We have 9 crystals of space group I4/mmm that contain oxygen, and we want to find one with a minimum direct gap of 3.2 eV, within 0.1 eV. The minimum direct gap is calculated with revTPSS in VASP, one candidate at a time.

We already know the mean atomic mass of every candidate. It is shown in the table below.

| candidate | mean atomic mass (u) |
|---|---|
| Sr2SnO4 | 51 |
| Ca2GeO4 | 31 |
| Sr2PbO4 | 64 |
| Cs2Rb2Br2O | 88 |
| Sr2ZrO4 | 47 |
| Sr2SiO4 | 38 |
| Rb2Li2Br2O | 52 |
| Rb2K2Br2O | 61 |
| Mg3Zn2O5 | 28 |

Earlier results for crystals of space group I4/mmm that contain oxygen show that those with a higher mean atomic mass mostly have a smaller minimum direct gap. We can use this to guide our choice among the candidates.

We start with Rb2Li2Br2O, whose minimum direct gap comes out as 2.3 eV. Too low. So the next pick has a lower mean atomic mass. Sr2SiO4, with 38 u, gives 4.7 eV. A straight line through the last two results puts the target at a mean atomic mass of about 47 u. Of the candidates left, Sr2ZrO4 comes nearest, with 47 u, and it gives 3.4 eV. A linear estimate from the last two results suggests a mean atomic mass of about 48 u. Among the crystals still left, Sr2SnO4 is nearest, at 51 u. Its result is 3.2 eV. This falls within the tolerance, so the search is complete after four runs, and this crystal is our answer.